9 crystals that contain silicon are candidates. Target isotopically pure lattice thermal conductivity at 300 K: 395.7 W/(m K), within 10.0 W/(m K). Each is calculated in turn with PET-OMAD-S in UPET 0.3.1.

From earlier calculations, the candidates have the following transverse speeds of sound.

```
candidate	structure	transverse speed of sound (km/s)
TiSi2C3	I-4m2	4.7
SiO2	P3_221	4.0
Mg3ZnSi2O8	R-3m	4.9
SiC	P6_3mc	7.4
SiGe	zinc blende	3.4
Si5Sn2Pb	Cmm2	2.4
Si9Pb	Imm2	3.4
Si3Ge	R3m	3.9
Si7GeC8	F-43m	6.9
```

Among crystals that contain silicon, a higher transverse speed of sound has mostly gone with a higher isotopically pure lattice thermal conductivity at 300 K in earlier results. The choice follows this. Beginning with SiGe, the result is 155.0 W/(m K). The value lies below the target, and a candidate with a higher transverse speed of sound is taken: Si7GeC8 (6.9 km/s), which gives 270.2 W/(m K). The result is too low, so SiC follows, its transverse speed of sound higher at 7.4 km/s. Result 401.2 W/(m K). This crystal lies within tolerance of the target, and the search is complete.